My aim was to find the biaxial strain in the (0001) plane for which the mean nearest-neighbour distance of Ge (P6_3/mmc) comes to 2.4415 Å with an accuracy of 0.0030 Å. I did this with PBEsol in VASP. The settings available to me were -4.5, -3, -1.5 and 0 %, and no others.

For a starting point I chose 0 %. This gave 2.4640 Å.

Because stretching a crystal usually moves its atoms apart, and my value was too high, I tried −1.5 % next and obtained 2.4427 Å. Because this result is within the tolerance of the target, I did not need any further runs.